Search over strain along [111] under uniaxial stress for C (diamond). Target minimum optical phonon frequency: 1335.7 cm⁻¹ ± 1.0 cm⁻¹. Method r2SCAN+D4, program unnamed. We can compute at -2.4, -1.2, +1.2 and +2.4 %, and at no setting in between.

First run at +2.4 % gives 1255.6 cm⁻¹. Too low on the first run, which already used an extreme setting. The search can only continue on the opposite side. +1.2 % gives 1293.0 cm⁻¹. A straight line through the last two runs reaches the target near -0.2 %. Nearest available setting -1.2 % gives 1332.8 cm⁻¹. Moving further in the same direction, to -2.4 %: 1335.8 cm⁻¹. This result is close enough to 1335.7 cm⁻¹, and the search ends.